PBEsol calculations in GPAW 26.7.0 are used to identify, among 14 films that contain titanium, a crystal whose density of states near the Fermi level equals 0.958 states/eV per atom within 0.040 states/eV per atom. One candidate is calculated at a time.

The mean nearest-neighbour distance of each candidate, as known from earlier calculations, is listed in the following table.

```json
[
  {"candidate": "TiTa(100)", "crystal structure": "Cmmm", "film": "9.7 Å", "mean nearest-neighbour distance (Å)": 2.737},
  {"candidate": "Ti2Sn(11-20)", "crystal structure": "P6_3/mmc", "film": "7.0 Å", "mean nearest-neighbour distance (Å)": 2.757},
  {"candidate": "TiAl5AgW2(010)", "crystal structure": "Fmm2", "film": "6.7 Å", "mean nearest-neighbour distance (Å)": 2.646},
  {"candidate": "TiNb(100)", "crystal structure": "Cmmm", "film": "4.8 Å", "mean nearest-neighbour distance (Å)": 2.706},
  {"candidate": "Ti3MoN2(010)", "crystal structure": "Imm2", "film": "8.3 Å", "mean nearest-neighbour distance (Å)": 2.010},
  {"candidate": "TiVSi2Ge2(100)", "crystal structure": "C2", "film": "6.2 Å", "mean nearest-neighbour distance (Å)": 2.509},
  {"candidate": "TiMoN(110)", "crystal structure": "I4_1md", "film": "5.9 Å", "mean nearest-neighbour distance (Å)": 1.964},
  {"candidate": "ZrTi2CN2(110)", "crystal structure": "I4mm", "film": "4.4 Å", "mean nearest-neighbour distance (Å)": 2.079},
  {"candidate": "Ti11Ta2(0001)", "crystal structure": "–", "film": "12 Å, Ta at the surface", "mean nearest-neighbour distance (Å)": 2.622},
  {"candidate": "Ti2SiC(100)", "crystal structure": "Imm2", "film": "7.3 Å", "mean nearest-neighbour distance (Å)": 2.095},
  {"candidate": "TiTaSi4(110)", "crystal structure": "C2/m", "film": "6.8 Å", "mean nearest-neighbour distance (Å)": 2.475},
  {"candidate": "Ti2Si3Ge(010)", "crystal structure": "P2/c", "film": "8.3 Å", "mean nearest-neighbour distance (Å)": 2.526},
  {"candidate": "Ti3Nb(10-10)", "crystal structure": "–", "film": "10 Å, Nb at the surface", "mean nearest-neighbour distance (Å)": 2.727},
  {"candidate": "TiNiGe2(100)", "crystal structure": "Pmn2_1", "film": "3.9 Å", "mean nearest-neighbour distance (Å)": 2.435}
]
```

The choice of candidates is guided by earlier results for films that contain titanium, in which those with a larger mean nearest-neighbour distance mostly show a higher density of states near the Fermi level.

The first candidate, Ti3MoN2(010), yields a density of states near the Fermi level of 0.867 states/eV per atom. The result lies below the target, and the next candidate is therefore Ti2SiC(100), whose mean nearest-neighbour distance is larger at 2.095 Å. A value of 0.965 states/eV per atom is obtained. With this value, the target of 0.958 states/eV per atom is reached, and this crystal was taken as the answer after two runs.